We want to know at which pressure the lattice parameter a of LaYO3 (P3m1) comes to 3.7541 Å, allowing 0.0040 Å either way. PBEsol calculations in VASP 6.6.1 will tell us. Keep in mind that runs exist for 0, 5, 10 and 20 GPa only.

Our first run is at 0 GPa. The result is 3.7793 Å.
At this point the result is too high, and pressure usually shortens the lattice parameters. The search therefore continues with 5 GPa, which yields 3.7530 Å.
This is within the tolerance, so the search ends here.